Which of 16 crystals that contain arsenic has a band gap of 1.451 eV, within 0.050 eV? The band gap is calculated with PBE+D3 in CP2K, one candidate at a time. Before these calculations, the structures had been relaxed with PBEsol.

The mean atomic mass is known for every candidate. It is given below:

\begin{tabular}{lrr}
\hline
candidate & structure & mean atomic mass (u) \\
\hline
Al5In2As7 & I-4m2 & 63.5 \\
Al4SbAs2P & Pmm2 & 51.3 \\
GaAs & wurtzite & 72.3 \\
GaInAsN & P3m1 & 68.4 \\
In5As2P3 & I-4m2 & 81.7 \\
In4SbAs3 & Amm2 & 100.7 \\
AlIn3AsP3 & Aem2 & 67.4 \\
Al2GaInAsP3 & Pm & 50.8 \\
Ga5SbAs3P & R3m & 72.6 \\
AlGaIn2As4 & Cm & 78.3 \\
Ag5As & R32 & 102.4 \\
Al3As2P & Imm2 & 43.6 \\
InBSbAs & Pmm2 & 80.6 \\
Al4Ga3InAs2P6 & Pm & 48.0 \\
AlGaSbAs & P3m1 & 73.3 \\
Bi3As5 & R3m & 125.2 \\
\hline
\end{tabular}

Among crystals that contain arsenic, those with a higher mean atomic mass mostly have a smaller band gap. We use this trend to choose the next candidate.

1. First comes Ga5SbAs3P. The calculated band gap is 0.000 eV.
2. The result is below the target, so we pick a crystal with a lower mean atomic mass. This is Al3As2P, with 43.6 u. It yields 1.451 eV.

This is within the tolerance. The search is complete.